Runs with PBE+D3(BJ) in GPAW 26.7.0 are used to find a crystal with a density of 4.65 g/cm³, within 0.10 g/cm³. There are 14 crystals of space group R-3m to choose from, and they are calculated one at a time.

The following table gives the mean atomic mass of each candidate, known beforehand.

| candidate | mean atomic mass (u) |
|---|---|
| Zn2N | 48.3 |
| In2Te3 | 122.5 |
| K5CuSb2 | 62.8 |
| Sr2N | 63.1 |
| In2Se3 | 93.3 |
| Bi3SbTe6 | 151.4 |
| Rb2Sn2O3 | 65.2 |
| AlSn | 72.8 |
| Cd2SeS | 84.0 |
| NaBiS2 | 74.0 |
| GaAs | 72.3 |
| In2S3 | 65.2 |
| Ga2Te2Se | 94.7 |
| Zn2SeS | 60.4 |

For crystals of space group R-3m, earlier results link mean atomic mass and density. A higher value of one mostly comes with a higher value of the other. The choice of candidates follows this. Candidate 1 is GaAs, with a density of 5.11 g/cm³. Too high a value calls for a lower mean atomic mass. The next candidate is K5CuSb2, at 62.8 u. The result is 3.04 g/cm³. The value is below the target. The next candidate should have a higher mean atomic mass. Rb2Sn2O3 has 65.2 u, and it gives 4.66 g/cm³. The tolerance is met. The search ends after three runs.